Among 12 crystals of space group Imm2, one is sought whose Young's modulus equals 104 GPa within 6 GPa. Each candidate is calculated in turn with PBEsol in VASP.

From earlier calculations, the mean nearest-neighbour distance is known for every candidate. The values are shown below.

```
candidate    mean nearest-neighbour distance (Å)
Si5C                                        2.06
Ga3SbAs2                                    2.48
Cu2SiSeS2                                   2.20
Si9Pb                                       2.37
CdHg4Te5                                    2.82
In2B3N5                                     1.69
CdHg4S5                                     2.54
MgZn2SeS2                                   2.37
Al2GaSb2As                                  2.53
MgZn2Cd2Te5                                 2.71
Al4InAs2P3                                  2.41
CdHg4Se5                                    2.65
```

Earlier results for crystals of space group Imm2 indicate that the mean nearest-neighbour distance and the Young's modulus mostly move in opposite directions. Candidates with a larger mean nearest-neighbour distance are therefore expected to have a lower Young's modulus.

For the first candidate, Si9Pb, the calculated Young's modulus is 123 GPa. Because the last result is too high, the search moves to a crystal with a larger mean nearest-neighbour distance, namely Ga3SbAs2 (2.48 Å). The result is 94 GPa. Drawing a straight line through the two most recent results points to a mean nearest-neighbour distance near 2.44 Å. Among the crystals left, Al4InAs2P3, at 2.41 Å, is nearest, and its result is 102 GPa. This crystal meets the target of 104 GPa within the tolerance, and the search ends after three runs.